We are looking for a crystal among 9 crystals of space group R-3m whose band gap is 3.501 eV, to within 0.200 eV. Each candidate is calculated with PBE0@PBE in GPAW, one after the other. The crystal structures were relaxed beforehand with PBEsol, a different method from the one used for these values.

For each candidate we already know the mean atomic mass, as shown below.

| candidate | mean atomic mass (u) |
|---|---|
| LiLuO2 | 53.5 |
| Ba2SbCl | 108.0 |
| CsLuS2 | 93.0 |
| NaInS2 | 50.5 |
| CdCN2 | 38.1 |
| RbBiF4 | 61.7 |
| Ba2NCl | 81.0 |
| MgZnSe2 | 61.9 |
| Ge2TeSe | 88.0 |

Within crystals of space group R-3m, earlier results link a higher mean atomic mass to a smaller band gap in most cases. This relation shapes the choice of candidates.

For the first candidate, MgZnSe2, the result is 1.854 eV.

Since the value is too low, we picked CdCN2, which has a lower mean atomic mass of 38.1 u. The result is 4.305 eV.

Drawing a straight line through the last two results, we expect the target at a mean atomic mass of roughly 45.9 u. NaInS2, with 50.5 u, is the nearest remaining candidate and gives 3.510 eV.

The result lies close enough to 3.501 eV, which makes this crystal the one we wanted. The search ended after three runs.